### Looking among crystals of two elements for one with a given effective hole mass

The question is which of 9 crystals of two elements has an effective hole mass of 1.177 mₑ, within 0.010 mₑ. The effective hole mass is calculated with LDA in GPAW 26.7.0, one candidate at a time. Before these runs, all structures were relaxed with PBE+D3(BJ).

The table below lists the band gap of each candidate, as known from earlier calculations.

| candidate | band gap (eV) |
|---|---|
| MoSe2 (R3m) | 0.7 |
| BiI3 (P-31m) | 2.0 |
| CdCl2 (Ibam) | 2.8 |
| BiBr3 (P-31m) | 2.4 |
| HgTe (P3_221) | 0.4 |
| As2S3 (P-1) | 1.4 |
| HgS (P3_221) | 1.2 |
| SiS2 (P2_1/c) | 2.7 |
| PbI2 (CdI2 type) | 2.0 |

To pick the next candidate, it helps that earlier results for crystals of two elements show the effective hole mass mostly rising with the band gap: a larger band gap tends to mean a larger effective hole mass. First up is SiS2, which gives 1.319 mₑ. Since the result is above the target, I picked BiI3, with a smaller band gap of 2.0 eV, and got 1.252 mₑ. From a linear estimate, the target should be near a band gap of 1.2 eV. Among the remaining crystals, HgS (1.2 eV) is closest and gives 1.013 mₑ. That is too low, so a crystal with a larger band gap comes next: As2S3, whose band gap is 1.4 eV. It gives 1.171 mₑ. Close enough: this is the crystal that was wanted.